# Pressure and the band gap of CsAu (CsCl type)

In this example, runs with PBE in PySCF are made at different settings of pressure until the band gap of CsAu (CsCl type) lies within 0.02 eV of 0.58 eV. Before these calculations, the structures had been relaxed with a different method, PBEsol. Runs can be carried out at 0, 1.5, 3 and 4.5 GPa, and at no other setting.

The search starts at 0 GPa. The result there is 0.73 eV.

An extreme setting was used first, and the value it produced is above the target. Because no setting lies further out, the search proceeds inward to 1.5 GPa, which gives 0.59 eV.

The result lies within the tolerance of the target value, and the search stops after two runs.